This entry searches 10 crystals that contain aluminium for one whose effective electron mass is 0.480 mₑ to within 0.020 mₑ. Candidates are calculated one after another with r2SCAN, using VASP.

The following table gives, for each candidate, the minimum direct gap obtained in earlier calculations.

| candidate | minimum direct gap (eV) |
|---|---|
| Cs2NaAlF6 (Fm-3m) | 8.067 |
| AlIn2As3 (I-4m2) | 0.785 |
| Al4SbAs3 (P-43m) | 1.079 |
| AlInAs2 (P-4m2) | 1.197 |
| AlIn5As2P4 (P3m1) | 0.915 |
| ScAl2GaN4 (P3m1) | 3.388 |
| LaAl2BiO6 (P-3m1) | 2.982 |
| Lu2AlGaO6 (Cm) | 3.877 |
| CsRbAl2Cl6 (F-43m) | 2.809 |
| Al3Ga3Sb2As4 (Cm) | 1.054 |

Earlier results for crystals that contain aluminium show that those with a larger minimum direct gap mostly have a larger effective electron mass, and this guides the choice of candidates.

The first candidate is ScAl2GaN4, with a calculated effective electron mass of 0.922 mₑ. That is too high, so a crystal with a smaller minimum direct gap is chosen next: AlIn2As3, whose minimum direct gap is 0.785 eV. It gives 0.056 mₑ. Following a straight line through the last two results, the target should lie at a minimum direct gap of about 2.059 eV. The nearest candidate still available is CsRbAl2Cl6, with 2.809 eV, and it gives 0.415 mₑ. By a linear estimate from the last two results, the target corresponds to a minimum direct gap near 3.175 eV. The closest remaining candidate is LaAl2BiO6 (2.982 eV), which yields 0.484 mₑ. The value is close enough to the target of 0.480 mₑ, so the search ends with this crystal.